## Search among crystals of 5 elements for a chosen minimum direct gap

Among 10 crystals of 5 elements, one is sought whose minimum direct gap lies within 0.2 eV of 2.6 eV. Candidates are calculated one after the other, using PBE0@PBE in GPAW 26.7.0. The geometries used here come from an earlier relaxation with PBE. For all candidates, the mean atomic mass is known in advance. It is listed here.

```
candidate	structure	mean atomic mass (u)
BaCaYNbO6	F-43m	45.52
MgZnCd6Hg2Te10	Pm	122.07
BaCaYBiO6	F-43m	57.13
NaLiTaNbSe6	R3	77.76
CaZrHfPbO6	F-43m	61.30
Na2ZrAlBO6	R3m	24.64
BaCaYTaO6	F-43m	54.33
LiTaNbAgO6	R3	48.47
Sn2Pb2Te2SeS	Pm	127.26
Na2AlInSi4O12	C2	24.61
```

Among crystals of 5 elements, those with a higher mean atomic mass mostly have a smaller minimum direct gap. The search uses this as a guide. The search starts with Na2AlInSi4O12. The result is 6.9 eV. Above the target. The search turns to MgZnCd6Hg2Te10, whose mean atomic mass is 122.07 u, a higher value. Its result is 1.6 eV. This is too low. A crystal with a lower mean atomic mass is next: NaLiTaNbSe6, with 77.76 u. It gives 2.0 eV. The value falls short. Moving to a lower mean atomic mass, the next candidate is CaZrHfPbO6 (61.30 u). It gives 5.3 eV. Search closed without a match after four runs. The results so far and the search rule put the wanted mean atomic mass between 61.30 u and 77.76 u. No untried candidate has a mean atomic mass in that interval. The closest result was that of NaLiTaNbSe6, at 2.0 eV.